# Which of the crystals that contain aluminium has the wanted Young's modulus

The aim is to find, among 9 crystals that contain aluminium, one with a Young's modulus of 46.73 GPa (tolerance 2.00 GPa). Each candidate is calculated in turn with r2SCAN+D3(BJ) in VASP.

The volume per atom of each candidate is known from earlier calculations:

```
candidate     structure  volume per atom (Å³)
AlGaInAs3          P3m1                24.287
Al4Sb3As          P-43m                27.374
Al3InSe4             Cm                25.911
AlSnPS             P3m1                24.251
AlGaIn2As4         Pmm2                25.148
AlInTe2           P-6m2                33.622
Al2TeSe          P6_3mc                28.010
Ga3AlN4           P-43m                11.079
Al4Ga2Sb3As3         Pm                25.643
```

Among crystals that contain aluminium, a larger volume per atom has mostly gone with a lower Young's modulus in earlier results, so the search uses that. I started with Ga3AlN4. Result: 292.32 GPa. That is above target. Next is Al4Sb3As, with a larger volume per atom of 27.374 Å³. Result: 88.60 GPa. The result is too high. Al2TeSe, whose volume per atom is 28.010 Å³ and so larger, gives 41.53 GPa. Result after three runs: no hit. Based on the values so far and the search rule, the crystal being sought should have a volume per atom between 27.374 Å³ and 28.010 Å³, but none of the untried candidates falls in that range. Closest was Al2TeSe at 41.53 GPa.